### Lattice parameter c of Ga3InSbAs3 (Cm) as a function of share of As replaced by C

The share of As replaced by C at which the lattice parameter c of Ga3InSbAs3 (Cm) equals 7.17 Å, to within 0.01 Å, is found by calculations in the unnamed plane-wave code with PBEsol. Only the following settings are available for calculation: 0, 5.56, 8.33 and 16.67 %.

First run: 0 %, result 7.21 Å. The first run used a setting at one end of the range, and its value was too high. Only settings on one side remain, so the next run uses 8.33 %. It gives 7.13 Å. A line through the last two points meets the target at about 4.2 %. The run at 5.56 %, the nearest setting, yields 7.17 Å. The deviation from the target 7.17 Å is within the tolerance. The search ends here.